# Screening crystals of space group Fmm2 for a target transverse speed of sound

I was looking for one among 8 crystals of space group Fmm2 with a transverse speed of sound of 3.2 km/s, to within 0.1 km/s. Each candidate was calculated in turn in tblite using GFN1-xTB. Earlier calculations had given the volume per atom for every candidate, listed below.

| candidate | volume per atom (Å³) |
|---|---|
| Si2Ge3Sn3 | 26.592 |
| Ge3Sn | 27.254 |
| Si2GeSn | 25.936 |
| Si9Ge2Sn | 24.182 |
| Al2Ga2As3P | 22.474 |
| Al2Ga2AsP3 | 22.016 |
| Ga3InAs2P2 | 23.586 |
| Al2Ga5InSb2P6 | 23.696 |

Earlier results for crystals of space group Fmm2 showed that those with a larger volume per atom mostly had a lower transverse speed of sound, so I used that to guide the choice. The first candidate was Ga3InAs2P2, and its transverse speed of sound came out as 2.6 km/s. The result was below the target, so the next candidate needed a smaller volume per atom. I chose Al2Ga2AsP3 (22.016 Å³), which gave 3.2 km/s. The result was within the tolerance, so the search among the crystals ended here after two runs.